We want to find the share of Ga replaced by Cd at which Ga2SbP (R3m) has a density of states near the Fermi level of 0.07 states/eV per atom, to within 0.01 states/eV per atom, using PBEsol in VASP 6.6.1. Runs are only possible at the following settings: 0, 7.14, 12.5 and 25 %.

A first run at 12.5 % comes out at 0.15 states/eV per atom. This is too high, and a single run does not tell us which way to go, so a second run is made at 25 %. It gives 0.18 states/eV per atom. That moved away from the target, so we turn around and try 0 %, which yields 0.06 states/eV per atom. With that, the result sits within the tolerance of the target, and the search closes after three runs. If we interpolate between the runs, the value would be exactly 0.07 states/eV per atom at roughly 1.39 %.